For In4Se3S (single layer), the biaxial strain in its plane is varied until the film height equals 5.39 Å within 0.01 Å. Each run uses PBE in VASP. For this search, runs are limited to 0, +0.8, +1.6 and +2.4 %.

A first calculation at 0 % gives 5.43 Å. The first run used the outermost setting and gave a value that is too high. Only settings on one side remain, so the next run uses +1.6 %. It gives 5.36 Å. A straight line through the last two runs reaches the target at about +0.91 %. The nearest available setting is +0.8 %, which gives 5.39 Å. The value is within the tolerance. The search ends.